In this exercise, we search 9 crystals that contain nickel for one with a mean nearest-neighbour distance of 2.308 Å, to within 0.007 Å. Each candidate is calculated separately with PBEsol in VASP 6.6.1.

Before starting, here is the mean atomic mass of every candidate:

```
candidate	structure	mean atomic mass (u)
Ni3Si5As	P3m1	43.5
ZrNi7Si8	Cmmm	45.4
NiIr3Si8	Pm-3m	71.7
HfNi4W	C2/m	99.5
NiIr	R-3m	125.5
MnNi6Pd	P4/mmm	64.2
CoNi3Si8	Pmmm	38.3
NiRuSi4	P4/nmm	45.4
Ti2NiS4	C2/m	40.4
```

Earlier results for crystals that contain nickel show that those with a higher mean atomic mass mostly have a larger mean nearest-neighbour distance. We use this to guide the choice.

1. The first candidate is NiIr3Si8, and its mean nearest-neighbour distance comes out as 2.369 Å.
2. That is too high, so the next candidate should have a lower mean atomic mass: ZrNi7Si8, with 45.4 u. It gives 2.405 Å.
3. ZrNi7Si8 does not follow the rule of thumb and moves us away from the target. The mean atomic mass is only a rough guide, so we carry on. Since we are above the target, we move to a lower mean atomic mass and try CoNi3Si8, with a mean atomic mass of 38.3 u. This gives 2.304 Å.

That is close enough to the target of 2.308 Å, so the search ends with this crystal after three runs.